In this example we ask at which biaxial strain in the (001) plane the density of states near the Fermi level of Ti2VWSi4 (Pmm2) reaches 0.575 states/eV per atom, within 0.004 states/eV per atom. We answer the question with calculations using PBE in GPAW 26.7.0. It should be kept in mind that runs are possible at -2.25, -1.5, -0.75 and 0 % and at no other settings.

At 0 %, the calculated value is 0.519 states/eV per atom.

With the first run at an end of the range and its result too low, the remaining candidates lie on one side. -1.5 % is run next and gives 0.576 states/eV per atom.

The value agrees with the target of 0.575 states/eV per atom within the tolerance, which concludes the search after two runs.